For IrWO4 (I4_1md), the strain along [100] under uniaxial stress giving a uniaxial stress of 2.8 GPa, within 0.5 GPa, was sought. The runs used r2SCAN in VASP. Runs were available for -1.6, -0.8, +0.8 and +1.6 %, and only for these.

The first run, at −0.8 %, gave −2.8 GPa. The result up to this point was too low, and more stretching needs more tensile stress. The search accordingly moved to +1.6 %, where the value was 4.8 GPa. A straight line through the last two runs reached the target at about +0.97 %. The nearest available setting was +0.8 %, which gave 2.5 GPa. Since this met the target within the tolerance, the search was complete after three runs.